Among 11 crystals of space group I4/mmm, a crystal is sought whose density equals 6.5 g/cm³, within 0.2 g/cm³. Each candidate is calculated in turn with r2SCAN in VASP. Known values of the mean atomic mass for all candidates appear in the table below.

```
candidate   mean atomic mass (u)
Nb2V3C5                    39.87
Sr2HfSe4                   95.66
Ti4AlSi3                   37.84
PtGe2                     113.45
Cu4Ag5                     88.17
Nb2W3                     147.47
SrTa2Bi2O9                 72.25
Co2Pt3Si10                 65.60
TiIn2                      92.50
Ag5Br4F                    87.80
SrPd2As2                   90.06
```

Among crystals of space group I4/mmm, a higher mean atomic mass has mostly gone with a higher density in earlier results. The choice of candidate follows this. Calculation begins with Ti4AlSi3, which gives 4.3 g/cm³. This is too low, so a crystal with a higher mean atomic mass comes next: Co2Pt3Si10, whose mean atomic mass is 65.60 u. It gives 7.5 g/cm³. Since the result exceeds the target, the next candidate is Nb2V3C5, with a lower mean atomic mass of 39.87 u. Its result is 6.5 g/cm³. That crystal meets the target of 6.5 g/cm³, and the search stops here.